Calculations with PBE in the unnamed code are used to determine the share of Te replaced by Se at which Zn4Cd2Te3S3 (Cm) attains a lattice parameter a of 13.64 Å, to within 0.03 Å. Runs are possible at no settings other than 0, 33.3, 66.7 and 100 %, so the question can be answered only to within the spacing of this set.

The first run, at 0 %, gives 13.98 Å. The search began at an end of the available settings, where the result proved too high. With every remaining option on the opposite side, the natural next step was 66.7 %, and it produced 13.66 Å. This lies within the tolerance, and the search ends here.